### Matching a density of states near the Fermi level specification within crystals that contain nickel

Target: a density of states near the Fermi level of 0.208 states/eV per atom, within 0.020 states/eV per atom, among 13 crystals that contain nickel. Each candidate is calculated in turn with HSEsol in the unnamed plane-wave code.

The table below lists the mean nearest-neighbour distance of each candidate, taken from earlier calculations.

| candidate | structure | mean nearest-neighbour distance (Å) |
|---|---|---|
| Al3NiCuIr | P4mm | 2.5134 |
| Al3CoNiCu | Amm2 | 2.3650 |
| NiPdSi2 | Pmm2 | 2.3434 |
| NiMo | Pmma | 2.5444 |
| Fe2NiPt5 | I4/mmm | 2.6885 |
| BaNiIr2 | R3m | 2.5811 |
| Zn2Ni6C | Fm-3m | 1.9858 |
| GaNi5P | P4/mmm | 2.2741 |
| NiS | NiAs type | 2.3286 |
| NiRuSi2 | P4mm | 2.3115 |
| AlNi | CsCl type | 2.4643 |
| BaNiCu2 | R3m | 2.5523 |
| BaZn2Ni | R3m | 2.6165 |

Within crystals that contain nickel, the mean nearest-neighbour distance and the density of states near the Fermi level have tended to rise together: those with a larger mean nearest-neighbour distance mostly have a higher density of states near the Fermi level. This informs the choice. GaNi5P was calculated first and gives 0.099 states/eV per atom. Next, NiPdSi2, picked for its larger mean nearest-neighbour distance of 2.3434 Å because the last value was too low. It returns 0.210 states/eV per atom. The crystal meets the requirement, so no further candidates are checked. Total: two runs.